The task is to find the biaxial strain in the (010) plane that brings the minimum direct gap of Al3GaIn2As6 (Cm) to 0.181 eV. A deviation of up to 0.020 eV is accepted. We use PBE in GPAW. The available settings are -1, 0, +1 and +2 %. No others can be used.

The search begins at 0 %, with a result of 0.514 eV.

This value is too high. With only one run, the direction is open. A second run at +2 % gives 0.193 eV. This is close enough to the target of 0.181 eV. The search stops here.